For CrW3C2N2 (Fmm2), we are looking for the biaxial strain in the (001) plane that gives a mean nearest-neighbour distance of 2.103 Å within 0.003 Å. Each run is an r2SCAN calculation in the unnamed code. The available settings are -2.4, -1.2, 0, +1.2 and +2.4 %, and nothing in between can be run.

The first run, at 0 %, gives 2.139 Å.

So far the result is too high. Since stretching a crystal usually moves its atoms apart, we moved to -2.4 % next, and that gave 2.104 Å. That result falls inside the tolerance, which completes the search.